## Search among crystals of four elements for a target band gap

Among 14 crystals of four elements, one with a band gap of 5.070 eV is sought. The tolerance is 0.200 eV. Candidates are calculated one after another with SCAN in VASP 6.6.1.

The candidates and their known mean atomic mass are listed below.

<table>
<tr><th>candidate</th><th>mean atomic mass (u)</th></tr>
<tr><td>AlIn6Sb3As4 (R3m)</td><td>98.6</td></tr>
<tr><td>TiNbW2C4 (Pmm2)</td><td>69.6</td></tr>
<tr><td>HfGeSn4N8 (Pm)</td><td>59.9</td></tr>
<tr><td>NaCuHgTe2 (P-4m2)</td><td>108.5</td></tr>
<tr><td>SrHf2PbO6 (P4/mmm)</td><td>74.8</td></tr>
<tr><td>AlInAsP (P3m1)</td><td>61.9</td></tr>
<tr><td>SiGeSn2O8 (Pmmm)</td><td>38.8</td></tr>
<tr><td>PdPtSiGe (Pm)</td><td>100.6</td></tr>
<tr><td>ZrSiGeO6 (P2)</td><td>32.0</td></tr>
<tr><td>Sr2ZrSnO6 (Fm-3m)</td><td>48.1</td></tr>
<tr><td>Si4Ge2PbC3 (I-4m2)</td><td>50.1</td></tr>
<tr><td>Sr2ZrHfO6 (Fm-3m)</td><td>54.1</td></tr>
<tr><td>CaZrAl2O6 (R32)</td><td>28.1</td></tr>
<tr><td>Sr2HfTiO6 (P4/mmm)</td><td>49.8</td></tr>
</table>

Within crystals of four elements, the band gap is mostly smaller where the mean atomic mass is higher. This rule from earlier results directs the search.

The search starts with AlIn6Sb3As4. The result is 0.000 eV. Too low a value calls for a lower mean atomic mass. The next candidate is ZrSiGeO6, at 32.0 u. The result is 5.032 eV. This value is close enough to the target. No further crystal is checked.